Screening crystals of space group Cmmm for a target Sommerfeld coefficient

The task was to identify which of 14 crystals of space group Cmmm has a Sommerfeld coefficient of 1.33 mJ/(K²·mol of atoms) within 0.30 mJ/(K²·mol of atoms). The Sommerfeld coefficient was computed successively for individual candidates with PBEsol+DMFT in w2dynamics. Structural relaxation had been carried out beforehand using PBEsol. The DMFT results are for the paramagnetic state at 600 K.

Earlier calculations provide the quasiparticle mass enhancement for all candidates, as summarised below.

| candidate | mass enhancement |
|---|---|
| Cr5Ni | 1.42 |
| Al3Fe4Ni | 1.80 |
| V2ZnAl5 | 1.38 |
| NbGe3O8 | 1.16 |
| CrNi5 | 2.19 |
| Li2CdCo6Si3 | 1.46 |
| NbSi3O8 | 1.21 |
| Al3Pd5 | 1.02 |
| Cr5Fe | 1.93 |
| TiVO4 | 3.11 |
| CdCo6Hg2Si3 | 1.49 |
| MnIr5 | 1.98 |
| AgPd3 | 1.19 |
| AuPd3 | 1.20 |

Among crystals of space group Cmmm, a larger quasiparticle mass enhancement has mostly been found together with a larger Sommerfeld coefficient in earlier results, and the selection of candidates was guided accordingly.

The search started with CrNi5, whose Sommerfeld coefficient comes out as 7.42 mJ/(K²·mol of atoms).

With the value above the target, the search moved to Al3Pd5, a crystal with a smaller quasiparticle mass enhancement (1.02), which gives 0.81 mJ/(K²·mol of atoms).

Linear estimation from the two most recent results points to a quasiparticle mass enhancement of about 1.11. Among the remaining crystals, NbGe3O8, with 1.16, is closest and gave 0.54 mJ/(K²·mol of atoms).

Contrary to the rule of thumb, the result for NbGe3O8 moved away from the target, indicating that the quasiparticle mass enhancement is not the only factor. As the result falls short of the target, we turned to a crystal with a larger quasiparticle mass enhancement, namely V2ZnAl5 (1.38), which yields 1.60 mJ/(K²·mol of atoms).

With the tolerance met, this crystal is identified as the one sought.